A search was made for the biaxial strain in the (001) plane that brought the mean nearest-neighbour distance of NbAl2Ni (I-4m2) to 2.714 Å, within 0.006 Å, using calculations with r2SCAN in VASP 6.6.1. Runs were possible only at the following settings: -1.5, 0, +1.5 and +3 %.

The first run, at 0 %, gave 2.676 Å. The current value was too low, and because stretching a crystal usually moves its atoms apart, the search turned to the side this implied. At +3 % the result was 2.756 Å. Drawing a straight line through the two most recent results gave an estimate of about +1.4 %. At +1.5 %, the nearest setting available, the value was 2.716 Å. This met the target of 2.714 Å within the tolerance, and no further runs were made.